**The substitution energy of lead-doped crystals: a screening study**

Which of 10 lead-doped crystals has a substitution energy of 1.562 eV, within 0.300 eV? We calculate the substitution energy with PBEsol in the unnamed plane-wave code, one candidate at a time. For each candidate, the change in volume per atom is available from earlier calculations:

```
candidate,crystal structure,defect,change in volume (%)
Ti3AlC,Pm-3m,"Pb-doped, cell of 40 atoms",0.735
NaZnAs,P4/nmm,"Pb-doped, cell of 24 atoms",6.749
Sc2AlInO6,R3,"Pb-doped, cell of 40 atoms",4.245
AlCu,C2/m,"Pb-doped, cell of 30 atoms",2.917
SnS2,I4_1/amd,"Pb-doped, cell of 24 atoms",1.418
Ca2SnO4,Pbam,"Pb-doped, cell of 28 atoms",1.431
Zn2GaNO2,Cmc2_1,"Pb-doped, cell of 36 atoms",3.174
Ba5Ga5Sn,P-6m2,"Pb-doped, cell of 44 atoms",0.245
Hf3Ti3C2N4,Cm,"Pb-doped, cell of 36 atoms",3.656
Sc3InN,Pm-3m,"Pb-doped, cell of 35 atoms",0.126
```

We can use a trend from earlier results for lead-doped crystals: those with a larger change in volume per atom mostly show a higher substitution energy. The first candidate is Pb-doped Sc2AlInO6, and its substitution energy comes out as 6.534 eV. The value is too high. Pb-doped Sc3InN, whose change in volume per atom is smaller at 0.126 %, comes next and gives 0.168 eV. A linear estimate from the last two results places the target near a change in volume per atom of 1.028 %. The nearest remaining candidate is Pb-doped Ti3AlC (0.735 %), which yields 0.555 eV. From a straight line through the two most recent results, the target corresponds to a change in volume per atom of about 2.320 %. The closest remaining crystal is Pb-doped AlCu (2.917 %), with a result of 1.614 eV. This crystal therefore meets the target of 1.562 eV, and the search is complete.